Which biaxial strain in the (010) plane gives TiWO4 (Cmmm) a mean nearest-neighbour distance of 1.983 Å, within 0.001 Å? Runs with PBEsol in VASP settle it. Runs are possible only at the following settings: 0, +1, +2 and +3 %.

At 0 % the result is 1.971 Å. So far the result is too low. Because stretching a crystal usually moves its atoms apart, the search moves to +2 %, which gives 1.991 Å.

The last two results, joined by a straight line, hit the target at about +1.2 %. A run at +1 %, the nearest setting, gives 1.983 Å. This is within the tolerance of the target, so the search ends.